The thickness of a film with (11-20) faces required for a prescribed band gap in GeTe (R3m)

Using GPAW 26.7.0 at the PBEsol level, I search for the thickness of a film with (11-20) faces that brings the band gap of GeTe (R3m) to 0.38 eV, with a tolerance of 0.01 eV. I could only run calculations at 4.2, 8.3, 12.5 and 16.6 Å, so the answer is restricted to these settings.

My first run, at 16.6 Å, gives 0.55 eV. My first result, obtained at one limit of the settings, exceeded the target. With only one direction left to explore, I ran 12.5 Å next and obtained 0.54 eV. Since the previous step went the right way but not far enough, the next run is at 8.3 Å. The result is 0.51 eV. The last step helped but did not go far enough. A run further on, at 4.2 Å, yields 0.37 eV. This is close enough to 0.38 eV to meet the tolerance, and I stopped there.